The aim is to find which of 15 aluminium-doped crystals has a maximum gap near the Fermi level of 3.97 eV, within 0.20 eV. The maximum gap near the Fermi level is calculated for one candidate at a time with PBEsol in VASP.

Values of distance to the site's neighbours from earlier calculations are collected for all candidates in the following table.

| candidate | crystal structure | defect | mean distance to neighbours (Å) |
|---|---|---|---|
| Si5Ge | I-4m2 | Al-doped, cell of 30 atoms | 2.43 |
| MgZnSe2 | Cm | Al-doped, +0.8% biaxial strain in the (10-10) plane, cell of 32 atoms | 2.46 |
| HfSnS4 | Imma | Al-doped, cell of 24 atoms | 2.45 |
| ZrSiO4 | F-43m | Al-doped, cell of 24 atoms | 1.75 |
| Zr2HfSiO8 | I-4 | Al-doped, cell of 48 atoms | 1.80 |
| Mg3ZnSn2O8 | R-3m | Al-doped, cell of 28 atoms | 1.83 |
| MgTiO3 | R-3 | Al-doped, cell of 40 atoms | 1.95 |
| HfSiC2 | P3m1 | Al-doped, cell of 32 atoms | 2.07 |
| BN | zinc blende | Al-doped, cell of 54 atoms | 1.75 |
| Sn4Se3S5 | R3m | Al-doped, cell of 24 atoms | 2.52 |
| SiGeSn2O8 | C2 | Al-doped, cell of 24 atoms | 1.75 |
| Mg2Cd4TeSe5 | P3m1 | Al-doped, cell of 48 atoms | 2.53 |
| ZnCdTe2 | P3m1 | Al-doped, cell of 32 atoms | 2.67 |
| ZnO | rock salt | Al-doped, cell of 32 atoms | 1.96 |
| SiGe5N8 | R-3m | Al-doped, cell of 28 atoms | 1.90 |

Among aluminium-doped crystals, a larger distance to the site's neighbours has mostly come with a smaller maximum gap near the Fermi level in earlier results. The search used this to decide which candidate to try. We start with Al-doped HfSiC2, which gives a maximum gap near the Fermi level of 0.84 eV. Because this is too low, we move to a smaller distance to the site's neighbours and calculate Al-doped BN, whose distance to the site's neighbours is 1.75 Å. This gives 4.10 eV. The search stopped here, since this crystal gives the required value within the tolerance.